The question addressed here is which of 10 films that contain lanthanum reaches a minimum direct gap of 3.25 eV, with a tolerance of 0.09 eV. It is answered by calculating the minimum direct gap with PBE in GPAW, candidate by candidate.

The following table lists the mean nearest-neighbour distance of the candidates, taken from previous calculations.

\begin{tabular}{lrrr}
\hline
candidate & crystal structure & film & mean nearest-neighbour distance (Å) \\
\hline
LaYSc2In2N6(110) & – & 10 Å, La at the surface & 2.2359 \\
LaAuO2(11-20) & R-3m & 5.8 Å & 2.1004 \\
KLaTi2O6(100) & I-42m & 11.1 Å & 2.0080 \\
Ba2LaTaO6(010) & C2/m & 9.2 Å & 2.1695 \\
Li3LaSeC(11-20) & P3m1 & 8.1 Å & 2.2885 \\
LaTi2TaO8(100) & I-4m2 & 7.1 Å & 1.8781 \\
Li3LaSbP(11-20) & P3m1 & 8.9 Å & 2.6275 \\
LaTiTaO6(11-20) & P312 & 5.3 Å & 1.9138 \\
LaYO3(11-20) & P3m1 & 5.7 Å & 2.1948 \\
Na2LaLuS4(010) & C2/m & 10.1 Å & 2.7163 \\
\hline
\end{tabular}

Earlier results for films that contain lanthanum show that those with a larger mean nearest-neighbour distance mostly have a smaller minimum direct gap. This trend guides the choice of the next candidate. The search begins with Ba2LaTaO6(010), for which the calculated minimum direct gap is 2.05 eV. With the value too low, LaTi2TaO8(100) is chosen next for its smaller mean nearest-neighbour distance of 1.8781 Å. The calculation returns 3.19 eV. This lies within the tolerance around the target of 3.25 eV, so this crystal is the one sought. The search required two runs.